Finding the biaxial strain in the (100) plane at which ZrHf2TiN4 (P2/m) reaches a target strain normal to the plane

The goal is a strain normal to the plane of -0.644 % for ZrHf2TiN4 (P2/m), within 0.200 %, by adjusting the biaxial strain in the (100) plane. The runs below were done with PBEsol in SIESTA. Of all the settings one might want, only -2, -1, +1 and +2 % can actually be computed.

I started at -1 %, which gives 0.830 %. Here it helps to recall that a crystal that is stretched in a plane usually gets thinner across it. The value is currently too high, so the next run uses +2 % and gives -1.547 %. A linear estimate based on the last two runs suggests +0.9 %. The closest setting is +1 %, and the calculation there gives -0.765 %. That is within tolerance of the target, so the search stops here.